# Screening crystals that contain gallium by minimum direct gap

Target: a minimum direct gap of 0.313 eV, within 0.020 eV. Candidates: 9 crystals that contain gallium. Each is calculated in turn with PBE+D3(BJ), using VASP.

From earlier calculations, the candidates have the following mean nearest-neighbour distances:

| candidate | structure | mean nearest-neighbour distance (Å) |
|---|---|---|
| Ga3InSe4 | Cm | 2.4919 |
| Ga6In2Te3Se5 | P3m1 | 2.5485 |
| Al2GaAs3 | I-4m2 | 2.4547 |
| VGaHg4O8 | F222 | 1.8884 |
| AlGa2InSe4 | P3m1 | 2.5133 |
| GaTlS2 | P-6m2 | 2.4833 |
| Al2Ga2InAs5 | I-4m2 | 2.4795 |
| Ga4Te3S | P3m1 | 2.5228 |
| LaGaTe3 | P3m1 | 2.8409 |

Earlier results for crystals that contain gallium show that those with a larger mean nearest-neighbour distance mostly have a smaller minimum direct gap. This guides the choice. Starting with Al2GaAs3, the calculation gives 1.293 eV. Too high, so next a crystal with a larger mean nearest-neighbour distance: LaGaTe3, at 2.8409 Å. It gives 0.326 eV. With this result the target 0.313 eV is met, and this crystal is the answer.